This section looks for the share of Zr replaced by Ti at which the lattice parameter b of ZrSeS (P6_3mc) is 6.20 Å, within 0.02 Å. All runs use rVV10 in the unnamed plane-wave code. Calculations can be carried out only at the following settings: 0, 25, 50, 75 and 100 %.

The search starts at 50 %, which gives 6.31 Å.
The result lies above the target, but one run cannot tell which way to move. At 75 %, the second run gives 6.19 Å.
This meets the target of 6.20 Å within the tolerance, and no further runs are needed after two runs.